### Searching crystals that contain zinc for a wanted band gap

Which of 11 crystals that contain zinc has a band gap of 2.740 eV, within 0.070 eV? The band gap was calculated with r2SCAN+D3(BJ)-ATM+SOC in the unnamed plane-wave code, one candidate at a time.

Earlier calculations give the following values of volume per atom for the candidates.

\begin{tabular}{lrr}
\hline
candidate & structure & volume per atom (Å³) \\
\hline
Zn3Be3Te4Se2 & P1 & 23.29 \\
Zn3Be3TeSe5 & Cm & 20.62 \\
ZnBeTe2 & R3m & 25.24 \\
ZnBeSe2 & R3m & 19.71 \\
ZnTe & zinc blende & 28.19 \\
ZnSe & zinc blende & 22.46 \\
ZnS & zinc blende & 19.35 \\
Zn5CdTe6 & P31m & 29.20 \\
ZnO & zinc blende & 11.72 \\
HgZnTe2 & R3m & 31.30 \\
ZnBeTeSe & P1 & 22.42 \\
\hline
\end{tabular}

Earlier results for crystals that contain zinc show that those with a larger volume per atom mostly have a smaller band gap. This guides the choice of the next candidate.

Starting with ZnBeTe2, the calculated band gap is 1.890 eV. The result lies below the target. We therefore moved to a smaller volume per atom and tried ZnBeSe2 (19.71 Å³), which gives 2.733 eV. This crystal meets the target of 2.740 eV and is the one we wanted. The search took two runs.